Using biaxial strain in the (001) plane to adjust the band gap of Mg2ZnCdSeS3 (Cm)

The goal is a band gap of 2.452 eV for Mg2ZnCdSeS3 (Cm), with a tolerance of 0.009 eV. We vary the biaxial strain in the (001) plane and calculate each case with r2SCAN in GPAW. Only a fixed set of settings can be run: -2.4, -1.2, 0, +1.2 and +2.4 %.

The search begins at 0 %, and this run gives 2.602 eV. The result is too high, but one point alone does not show the direction. A second run at +2.4 % gives 2.453 eV. At +2.4 % we obtain 2.453 eV, and the target is met. In total the search took two runs.